**Screening of films with (11-20) faces that contain selenium for a target minimum direct gap**

Among 15 films with (11-20) faces that contain selenium, which one reaches a minimum direct gap of 0.99 eV within 0.05 eV? PBEsol calculations in Quantum ESPRESSO 7.5 test one candidate at a time. Each candidate's mean nearest-neighbour distance, as found in earlier calculations, appears in the table below.

| candidate | crystal structure | film | mean nearest-neighbour distance (Å) |
|---|---|---|---|
| Zn5Se2S3(11-20) | R3m | 7.7 Å | 2.3020 |
| Zn5Te3Se2(11-20) | R3m | 8.4 Å | 2.4929 |
| ZnCdSe2(11-20) | R3m | 4.1 Å | 2.4215 |
| ZnBe3Se2S2(11-20) | R3m | 5.4 Å | 2.1221 |
| Zn2Cd3Se2S3(11-20) | R3m | 6.1 Å | 2.3790 |
| GePb4Te4Se(11-20) | R3m | 4.4 Å | 2.8798 |
| Zn3BeSeS3(11-20) | R3m | 3.8 Å | 2.1717 |
| CdHgSeS(11-20) | R3m | 6.4 Å | 2.5153 |
| Pb2SeS(11-20) | P3m1 | 7.6 Å | 2.7237 |
| Sn2SeS(11-20) | R-3m | 4.1 Å | 2.6511 |
| SnPb2Te2Se(11-20) | P-3m1 | 4.4 Å | 2.8708 |
| Zn2TeSe(11-20) | R3m | 6.2 Å | 2.4463 |
| MgCd4Te2Se3(11-20) | R3m | 8.8 Å | 2.6198 |
| Zn4CdSeS4(11-20) | R3m | 5.8 Å | 2.3031 |
| Cd3TeSe2(11-20) | P3m1 | 8.8 Å | 2.6247 |

The search is guided by a trend seen in earlier results for films with (11-20) faces that contain selenium: where the mean nearest-neighbour distance is larger, the minimum direct gap is mostly smaller. First comes Zn2Cd3Se2S3(11-20). Its minimum direct gap is 1.78 eV. The result is too high. A crystal with a larger mean nearest-neighbour distance follows, Pb2SeS(11-20) at 2.7237 Å, and gives 1.66 eV. The value is too high. With a larger mean nearest-neighbour distance of 2.8798 Å, GePb4Te4Se(11-20) is next and gives 0.97 eV. This crystal meets the target of 0.99 eV within the tolerance and is the one that was looked for.